# Tuning the volume per atom of K4PbI6 (Pbam) by strain along [001] under uniaxial stress

Calculations with PBEsol in VASP were used to determine at which strain along [001] under uniaxial stress the volume per atom of K4PbI6 (Pbam) came to 40.742 Å³, within 0.030 Å³. Runs were possible at 0, +1, +2 and +3 % and at no intermediate or further settings.

Starting at 0 %, the first result was 40.556 Å³.

Because stretching a crystal usually gives it more volume, and the value obtained so far was too low, the appropriate next setting was +2 %. It gave 40.958 Å³.

Drawing a straight line through the last two results placed the target near +0.9 %. The closest setting available was +1 %, and it gave 40.759 Å³.

Since this fell within the tolerance, the search stopped after three runs.